Finding a crystal with a set band gap among crystals that contain yttrium

For 11 crystals that contain yttrium, r2SCAN calculations in the unnamed plane-wave code determine the band gap one crystal at a time until one matches 4.09 eV within 0.20 eV. Earlier calculations supply these values of the volume per atom for the candidates:

```
candidate  structure  volume per atom (Å³)
ThY3N4         Pm-3m                  15.4
YTaO4         Cmc2_1                  13.1
YScAlGaN4         Cm                  11.9
YGa2          P6/mmm                  20.8
YAuO2           R-3m                  16.5
YPd3I2N2          Cc                  22.6
LuY2ScO6          Cm                  14.1
YAlCO         P6_3mc                  13.4
Y2ScIn3N6         Pm                  15.3
YSc2AlO6       P-6m2                  12.3
Y2AlSi2         Immm                  20.4
```

This trend holds for crystals that contain yttrium in earlier results: as the volume per atom gets larger, the band gap mostly gets smaller. It guides which candidate comes next.

1. For ThY3N4, the first candidate, the calculation yields 0.00 eV.
2. The result falls short of the target. We pick YSc2AlO6, with a smaller volume per atom of 12.3 Å³, and obtain 4.00 eV.

With this result inside the tolerance, the search is complete.